MACE-MPA-0 calculations in MACE are used to find the share of Ga replaced by In at which GaAlN2 (Cm) has a volume per atom of 13.0 Å³, to within 0.1 Å³. Calculations can be done at 0, 33.3, 66.7 and 100 % only.

Run 1 at 0 % yields 11.2 Å³.
First run at an extreme setting: the value is too low. All remaining settings lie on one side of it. Next is 66.7 %, with a result of 12.3 Å³.
Still short of the target. Going further, to 100 %, gives 13.0 Å³.
This is within the tolerance, so the search ends.